The aim is to find, among 11 crystals that contain arsenic, one whose maximum zone-centre phonon frequency without LO shift comes to 888 cm⁻¹, within 20 cm⁻¹. I ran PBE in VASP for one candidate at a time. Here are the candidates with their mean nearest-neighbour distance, as found in earlier calculations:

```
candidate          mean nearest-neighbour distance (Å)
InBAsN (P3m1)                                     1.85
InBAsP (Pmm2)                                     2.22
AlGa2AsN4 (Pm)                                    1.94
GaBAs2 (P-4m2)                                    2.24
BAsO4 (I-4)                                       1.52
Cd2AsCl (R-3m)                                    2.84
GaCo2As (P2_1)                                    2.34
AlGaIn2As4 (Pmm2)                                 2.56
B4Sb2AsP (P-42m)                                  2.10
In4AsP2N (R3m)                                    2.45
Ta2AsP (P-6m2)                                    2.56
```

In my earlier results for crystals that contain arsenic, those with a larger mean nearest-neighbour distance mostly have a lower maximum zone-centre phonon frequency without LO shift. I used this to guide the choice, but only within crystals that contain arsenic.

First I calculated Ta2AsP and got 366 cm⁻¹.

Too low. I picked InBAsN next, with a smaller mean nearest-neighbour distance of 1.85 Å, and obtained 887 cm⁻¹.

That matches the target of 888 cm⁻¹ within the tolerance, which makes this crystal the one sought. The search took two runs.